Target: a density of 3.304 g/cm³, within 0.100 g/cm³. Candidates: 11 crystals of space group I-42d. Each is calculated in turn with LDA in SIESTA 5.4.2.

Candidates and their known mean atomic mass:

| candidate | mean atomic mass (u) |
|---|---|
| MgCdTe2 | 97.98 |
| Al2CS | 24.51 |
| ZnGeAs2 | 71.96 |
| LiAlSe2 | 47.97 |
| SiSnAs2 | 74.16 |
| GaCuTe2 | 97.12 |
| MgSiAs2 | 50.56 |
| SiS2 | 30.74 |
| CO2 | 14.67 |
| NaAlSe2 | 51.98 |
| AgBO2 | 37.67 |

Among crystals of space group I-42d, those with a higher mean atomic mass mostly have a higher density. The search uses this. Starting with GaCuTe2 gives a density of 6.046 g/cm³. That is too high. So the next candidate has a lower mean atomic mass: LiAlSe2, with 47.97 u. It gives 3.575 g/cm³. A straight line through the last two results puts the target at a mean atomic mass of about 42.58 u. Of the candidates left, AgBO2 comes nearest, with 37.67 u. It gives 6.994 g/cm³. For AgBO2, the value moved the wrong way. The mean atomic mass is not the only factor. The search goes on. Since the value is too high, the next candidate is CO2, with a lower mean atomic mass of 14.67 u. Its result is 3.305 g/cm³. That matches 3.304 g/cm³. Search done after four runs.